# Setting the bulk modulus of WO3 (ReO3 type) by share of O replaced by S

The aim here is to find the share of O replaced by S at which WO3 (ReO3 type) has a bulk modulus of 139.78 GPa, give or take 7.00 GPa. Each run uses PET-OMAD-S in UPET. Runs can be done only at 0, 33.3, 66.7, 83.3 and 100 %, and at no other settings.

Run one is at 33.3 % and comes out at 176.72 GPa. That is above the target, and a single run does not show which way to move, so a second run is made at 66.7 %. It gives 135.63 GPa. This result is within tolerance, and the search is done.